## The biaxial strain in the (001) plane needed for a given volume per atom of Ag3Sb (Pmm2)

The aim is a volume per atom of 18.91 Å³ for Ag3Sb (Pmm2), within 0.01 Å³, by changing the biaxial strain in the (001) plane. Each setting was calculated with PET-OMAD-S, using UPET 0.3.1. One thing to be aware of is that the setting cannot be varied freely. Runs are possible at -0.5, 0, +0.5 and +1 % and at no other values.

A first run at 0 % gives 18.86 Å³. The current result is too low, and stretching a crystal usually gives it more volume. Putting those two together, the next setting to try was +1 %. It gave 18.97 Å³. If the value changed linearly, the target would be reached near +0.45 %. So the next run is at +0.5 %, the nearest setting available, giving 18.91 Å³. This result is within the tolerance, which ends the search.